The question is which biaxial strain in the (001) plane brings the Fermi velocity of Mn2AlAu (Pmmm) to 3.12 ×10⁵ m/s, within 0.01 ×10⁵ m/s. Calculations with PBE in CP2K answer it. Before these calculations, each structure was relaxed with PBEsol. The set of possible settings is limited to -1.5, -0.75, 0, +0.75 and +1.5 %.

At 0 %, the first result is 3.22 ×10⁵ m/s.

The value is too high, and one run gives no direction. So the next run is at −0.75 %. It gives 3.17 ×10⁵ m/s.

The linear estimate from the last two runs is about −1.50 %. The closest setting on offer is −1.5 %. The result is 3.12 ×10⁵ m/s.

The result lies within the tolerance. No further runs are needed.